### Search of crystals of space group Imm2 for a specified value of bulk modulus

Calculations with PBE in VASP are carried out on 16 crystals of space group Imm2, one at a time, to find one with a bulk modulus of 66.7 GPa, within 7.0 GPa.

For all candidates, the volume per atom has already been calculated. The values are collected below.

| candidate | volume per atom (Å³) |
|---|---|
| Ga3AsP2 | 21.749 |
| Al2Ga2InSb5 | 31.305 |
| B3PN2 | 7.775 |
| AlNiCu | 12.193 |
| Al2CuAg | 15.369 |
| Al2In3Sb3As2 | 31.091 |
| Ga2InAs3 | 25.620 |
| Al2Ga3AsP4 | 21.388 |
| Al2GaAs3 | 23.618 |
| Al2GaAsN2 | 14.093 |
| NbVP2 | 14.691 |
| Al2B3PN4 | 8.900 |
| TaVP2 | 14.667 |
| Ga3SbAs2 | 25.736 |
| Cd2HgS3 | 26.396 |
| Cd3Te2Se | 33.991 |

Previous calculations on crystals of space group Imm2 show a tendency for the bulk modulus to be lower when the volume per atom is larger. This tendency informs the choice of the next candidate.

The search begins with NbVP2. Its bulk modulus is calculated to be 181.3 GPa.

The target has been exceeded, which calls for a larger volume per atom. The next candidate is Cd2HgS3, with 26.396 Å³, and the result is 52.6 GPa.

On a linear estimate from the last two results, the target corresponds to a volume per atom of about 25.114 Å³. The candidate nearest to this is Ga2InAs3, at 25.620 Å³, and the calculation gives 55.8 GPa.

This is too low, so a crystal with a smaller volume per atom is chosen next: Ga3AsP2, with a volume per atom of 21.749 Å³. It gives 71.1 GPa.

This is the crystal that was sought, and the search concludes here.